This search goes through 10 crystals of space group Cm one at a time, calculating the band gap with PBEsol in VASP 6.6.1, until one reaches 0.56 eV within 0.06 eV.

Known values of the mean atomic mass for the candidates are as follows.

| candidate | mean atomic mass (u) |
|---|---|
| TaNb5C3N3 | 60.29 |
| MgSnO3 | 38.20 |
| Hf2TaNbWC5 | 87.47 |
| MgZnGeO4 | 32.33 |
| Y2AlGaAs4 | 71.78 |
| In5Sb2As2P | 99.84 |
| HfW2SnN4O4 | 65.41 |
| YGa5N6 | 43.46 |
| Al6Sb3As2P | 59.00 |
| Ge2BiSbTe2Se3 | 107.57 |

The choice is guided by earlier results for crystals of space group Cm: in these, a higher mean atomic mass usually comes with a smaller band gap.

For MgSnO3, the first candidate, the band gap is 1.72 eV.

That is too high, so next is a crystal with a higher mean atomic mass: Hf2TaNbWC5, at 87.47 u. It gives 0.00 eV.

A straight line through the last two results puts the target at a mean atomic mass of about 71.43 u. Of those left, Y2AlGaAs4 comes nearest (71.78 u), and it gives 0.41 eV.

Linearly, the target should lie at a mean atomic mass of about 66.04 u. The nearest remaining crystal is HfW2SnN4O4 (65.41 u), which gives 1.46 eV.

No crystal was found. On the evidence gathered and the rule steering the search, the mean atomic mass ought to lie between 65.41 u and 71.78 u, and no untried candidate has a mean atomic mass in that range. The best result was Y2AlGaAs4's, at 0.41 eV.